Question: at which pressure does the lattice parameter a of GaSn3 (Fm-3m) reach 7.317 Å, within 0.010 Å? Calculations with PBE in GPAW are used to find out. We can set up runs at 0, 1.5, 3 and 6 GPa and at no other setting.

First run at 0 GPa: 7.465 Å. So far the value is too high. Known from physics: pressure usually shortens the lattice parameters. Next run uses 3 GPa and gives 7.323 Å. Target reached, and the search ends after two runs.